At what pressure does the volume per atom of TaSe5 (Cmcm) come to 23.691 Å³ (within 0.200 Å³)? To find out, we ran rVV10 calculations in the unnamed plane-wave code. Only a fixed set of settings is available for runs, namely 0, 1.5, 3 and 4.5 GPa.

We start at 4.5 GPa and get 22.357 Å³. Given that pressure lowers the volume per atom, and with the last value too low, the search moves on to 1.5 GPa. That run gives 24.541 Å³.

A linear estimate based on the last two runs lands at about 2.7 GPa. The run at the nearest setting, 3 GPa, gives 23.636 Å³. The target of 23.691 Å³ is met within the tolerance, and the search ends here.